Calculations with r2SCAN+D3(BJ) in VASP 6.6.1 are used to find the number of layers at which the band gap of SnPbO2 (P4/nmm) comes to 2.0 eV, allowing a deviation of 0.1 eV. Structural relaxation preceded these calculations and was carried out with PBE+D3(BJ). Only the settings 1, 2, 3 and 5 layers are accessible to calculation.

The initial run is made at 1 layer. It gives 2.9 eV. The next run uses 3 layers and gives 1.1 eV. It was chosen because the first run, at a setting at one end of the range, had given a value that was too high, which left only settings on one side. Since the results at 1 layer and 3 layers lie on either side of the target, a setting between them, 2 layers, is chosen next. The value obtained is 1.9 eV. The deviation from the target is within the tolerance, and the search ends here.